At which share of Ta replaced by V does the lattice parameter b of TaB (Cmcm) come to 3.0132 Å, within 0.0100 Å? The search answers this with r2SCAN calculations in VASP 6.6.1. Calculations are available only at 0, 25, 50, 75 and 100 %.

The first run is at 25 %. It gives 3.1110 Å. The result is too high. A single run cannot show the direction. The next run is at 75 %, and it gives 3.0137 Å. The target of 3.0132 Å is reached within the tolerance. The search ends after two runs.